The task is to find which of 12 crystals of space group P4/nmm has a density of 4.5 g/cm³, to within 0.3 g/cm³. We work through the candidates one by one. The calculations use r2SCAN+rVV10 in the unnamed code. We already know the mean atomic mass for all candidates. The table shows these values.

```
candidate   mean atomic mass (u)
NiPtGe                     108.8
TiCo                        53.4
ZnSnO2                      54.0
AgPbBrO                    102.7
InBi                       161.9
TiNbSe                      73.2
LaNbAlPbO6                  56.2
CdSnO2                      65.8
ZrCoGe2                     73.9
Ta2Ni3                     107.6
FeS                         44.0
LaIO                        93.9
```

Earlier results for crystals of space group P4/nmm show a trend. Those with a higher mean atomic mass mostly have a higher density. I used this to choose the next candidate.

We start with LaNbAlPbO6. The result is 7.7 g/cm³. The result is above the target. The next candidate should have a lower mean atomic mass. We choose FeS, at 44.0 u. It gives 4.6 g/cm³. That matches the target of 4.5 g/cm³ within the tolerance. The search ends with this crystal.